The band gap of GeSnSe2 (Pm) should reach 0.610 eV, within 0.005 eV. The strain along [010] under uniaxial stress needed for this is found by rev-vdW-DF2 calculations in Quantum ESPRESSO. The available settings are limited to -1.5, -0.75, 0, +0.75 and +1.5 %.

The run at 0 % comes first and gives 0.573 eV. This is too low, and one run does not show which way to go. A second run at -1.5 % gives 0.486 eV. The last two runs, joined by a straight line, point to about +0.64 %. The nearest setting, +0.75 %, gives 0.608 eV. With the target of 0.610 eV met within tolerance, no further run is needed. The search took three runs.